## Which of the crystals that contain magnesium has the wanted effective hole mass

The task is to find, among 12 crystals that contain magnesium, one with an effective hole mass of 0.911 mₑ, to within 0.100 mₑ. Each candidate is calculated separately with TPSS in VASP. The crystal structures were relaxed beforehand with PBEsol, a different method from the one used for the values here. Values of the band gap for all candidates, known from earlier calculations, are given here.

```
candidate     structure  band gap (eV)
Mg3Cd2Te2Se3        R3m           0.78
Mg3Sn2O5         I4/mmm           1.14
Mg2GeH2O5          Imm2           4.02
Mg6Zn2Te7Se        Imm2           0.75
Mg3Hg2SeS4          R3m           0.40
MgMoO4         I4_1/amd           3.80
MgZnSi2N4            Pc           3.52
Rb2LuYMg8Sb8       C2/m           0.35
MgZn2In2O6          R3m           1.04
MgZn2Se3          I-4m2           1.90
Mg2SiSnN4           I-4           2.14
MgSiO3             C2/m           4.70
```

Within crystals that contain magnesium, the effective hole mass has mostly been larger where the band gap is larger, according to earlier results. This rule, limited to crystals that contain magnesium, steers the choice of candidates.

We begin with Mg3Cd2Te2Se3. Its effective hole mass comes out as 0.349 mₑ. That is too low, so the next candidate has a larger band gap: Mg3Sn2O5, with 1.14 eV. It gives 0.868 mₑ. This crystal meets the target of 0.911 mₑ, and the search stops after two runs.